Which of these 11 crystals that contain tellurium reaches a density of 7.54 g/cm³, within 0.10 g/cm³? We find out by running r2SCAN+rVV10 in the unnamed code on one candidate after another.

Here are the candidates with their known mean atomic mass:

\begin{tabular}{lrr}
\hline
candidate & structure & mean atomic mass (u) \\
\hline
Ca2Bi2Te5 & P-3m1 & 126 \\
GaInTe2 & P6\_3mc & 110 \\
Pt2Mo2Te7Se & Pm & 130 \\
SnPb2Te2Se & P-3m1 & 145 \\
WMo2Te2Se2S2 & P3m1 & 95 \\
Ti2TeSe2S & P3m1 & 69 \\
WMo3Te7Se & P3m1 & 120 \\
MgZn5Te3Se3 & P3m1 & 81 \\
TiMoTe4 & P-6m2 & 109 \\
Zn4TeSe2S & I-42m & 72 \\
La2BeSb2Te & P-6m2 & 110 \\
\hline
\end{tabular}

Earlier results give a guide for crystals that contain tellurium: when the mean atomic mass is higher, the density is mostly higher as well. We begin with TiMoTe4, which gives 6.78 g/cm³. Since the result is below the target, we pick Ca2Bi2Te5, with a higher mean atomic mass of 126 u. Result: 5.96 g/cm³. For Ca2Bi2Te5, the value went the wrong way despite the rule of thumb. Clearly the mean atomic mass does not decide everything, and the search continues. Since the result is below the target, we pick SnPb2Te2Se, with a higher mean atomic mass of 145 u. Result: 7.60 g/cm³. This is the crystal we were looking for, found after three runs.